At which biaxial strain in the (100) plane does the in-plane stress of In2O3 (C2/m) reach 2.74 GPa, within 0.50 GPa? Calculations with r2SCAN in VASP 6.6.1 should answer this. The choice is limited to -2, -1, +1 and +2 %. Settings in between can't be run.

Run one is at +2 % and yields 4.84 GPa. So far the result is too high. We know that more stretching needs more tensile stress. That points to +1 %, which gives 2.54 GPa. That is within the tolerance, so the search stops here. An interpolation between the runs suggests that 2.74 GPa is hit exactly at about +1.09 %.